For HfW2MoN4 (P-3m1), the biaxial strain in the (11-20) plane is sought at which its mean nearest-neighbour distance comes to 2.184 Å, within 0.002 Å, by means of r2SCAN calculations performed with VASP. Calculations are available only at -1.2, 0, +1.2 and +2.4 %, so the answer can be given only in terms of these settings.

A first calculation at 0 % gives a value of 2.197 Å. The value obtained so far is too high, and since stretching a crystal usually moves its atoms apart, the next run was placed at −1.2 %, which gave 2.183 Å. This lies within the tolerance of the target, and the search therefore ends here.